**CaH2 (fluorite): finding the thickness of a film with (110) faces that gives the wanted band gap**

The task: find the thickness of a film with (110) faces at which CaH2 (fluorite) has a band gap of 2.5 eV, within 0.1 eV. We use HSE06 in VASP 6.6.1 for each run. The crystal structures were relaxed beforehand with a different method, PBEsol. Pick from 5.7, 11.4, 17.1 and 22.8 Å. Those are the only settings we can run.

First run: at 17.1 Å, we get 1.4 eV. Too low. We do not yet know which way the setting should move. A second run at 5.7 Å gives 2.5 eV. That is within the tolerance, so the search stops here.